Problem: find the biaxial strain in the (001) plane for which the calculated density of Y3Sc4N7 (Cm) lies within 0.010 g/cm³ of 5.038 g/cm³. Method: SevenNet-l3i5, in SevenNet. Only the following settings are available for runs: -3, -2, -1 and 0 %.

The run at 0 % comes first and gives 4.968 g/cm³. Our current result is too low. We know that stretching a crystal usually lowers its density, and this tells us to move to −2 %. There the value is 5.113 g/cm³. The linear estimate from the last two runs is about −1.0 %. The nearest setting we can use is −1 %, and it yields 5.040 g/cm³. This result is close enough to the target of 5.038 g/cm³, and we stop here after three runs.